We sought, among 11 crystals of three elements, a crystal with a maximum zone-centre phonon frequency without LO shift of 224.7 cm⁻¹, within 20.0 cm⁻¹. The maximum zone-centre phonon frequency without LO shift was calculated for one candidate at a time with SevenNet-l3i5+D3(BJ) in SevenNet 0.13.0.

The table below gives the bulk modulus of each candidate, taken from earlier calculations.

| candidate | structure | bulk modulus (GPa) |
|---|---|---|
| SnPbBr6 | P312 | 10.32 |
| ZrHf3O8 | P1 | 175.29 |
| Si3CO8 | C2 | 32.58 |
| ScInO3 | R-3 | 165.85 |
| BiSb3S6 | R3m | 46.17 |
| Al4As3P | P3m1 | 79.25 |
| ScAl5N6 | R3 | 184.06 |
| Al5GaN6 | P31m | 200.15 |
| GePbBr6 | P312 | 11.13 |
| Ge5SnN8 | R-3m | 213.70 |
| CdGeCl6 | R3 | 13.85 |

The choice of the next candidate draws on earlier results for crystals of three elements, in which a higher bulk modulus was mostly accompanied by a higher maximum zone-centre phonon frequency without LO shift. For ScInO3, taken first, the result is 609.0 cm⁻¹. As the result exceeds the target, we turned to BiSb3S6, whose bulk modulus is lower (46.17 GPa). The calculated value is 287.6 cm⁻¹. The last two results, connected by a straight line, point to a bulk modulus of around 22.75 GPa. Of those remaining, CdGeCl6 lies nearest at 13.85 GPa and yields 303.0 cm⁻¹. The calculation for CdGeCl6 runs counter to the rule of thumb, indicating that factors other than the bulk modulus also play a role. As the result exceeds the target, we turned to SnPbBr6, whose bulk modulus is lower (10.32 GPa). The calculated value is 202.7 cm⁻¹. This is too low, so a crystal with a higher bulk modulus was chosen next: GePbBr6, with a bulk modulus of 11.13 GPa. It gives 217.0 cm⁻¹. This crystal is therefore the one sought, and the search ends here.